Among 11 crystals that contain carbon, an effective electron mass of 0.154 mₑ (tolerance 0.010 mₑ) is sought. Each candidate is calculated in turn with PBE+D3(BJ) using GPAW.

Previously calculated band gap for each candidate:

| candidate | structure | band gap (eV) |
|---|---|---|
| Si2CO2 | I-4m2 | 2.7 |
| Ge2CO2 | I-4m2 | 1.4 |
| SiPbCS | R3m | 0.5 |
| SiGe3C2O4 | C2 | 1.7 |
| Si4PbC5 | I-4 | 1.9 |
| Si3GeC2O4 | C2 | 2.3 |
| SrGeCO | P3m1 | 0.9 |
| SiCO4 | Cmmm | 1.9 |
| SiGeCO2 | C222_1 | 2.1 |
| SiC | zinc blende | 1.4 |
| TaBiC2 | R3m | 0.7 |

Among crystals that contain carbon, a larger band gap mostly goes with a larger effective electron mass, according to earlier results. The search uses this. Starting with Si4PbC5 gives an effective electron mass of 0.347 mₑ. The result exceeds the target. Next is a crystal with a smaller band gap, SrGeCO (0.9 eV), which gives 0.152 mₑ. The target value 0.154 mₑ is met by this crystal, and the search stops.